The target for GaAs (zinc blende) is a minimum direct gap of 1.7 eV, within 0.1 eV. The setting to find is the thickness of a film with (110) faces, and PBEsol calculations in GPAW are used for it. Calculations can be done at 4, 10, 16 and 22 Å and at no other setting.

We start at 16 Å and get 0.9 eV.

That is too low. One run alone does not tell which way to go, so the next is at 4 Å. It gives 1.7 eV.

The search ends at 4 Å, where 1.7 eV is close enough to 1.7 eV.